We looked for the shear strain between [001] and [110] at which HfO2 (P4_2/nmc) has a mean nearest-neighbour distance of 2.0444 Å, to within 0.0007 Å, using MS-B86bl in VASP. Only the settings 0, +1.8, +3.6 and +5.4 % were available for the runs.

A first run was made at 0 % and gave 2.0498 Å.

After the first run at the end of the range gave too high a value, the only settings left were on one side of it. We ran +1.8 % next. The result was 2.0447 Å.

That result met the target of 2.0444 Å, and no further runs were made.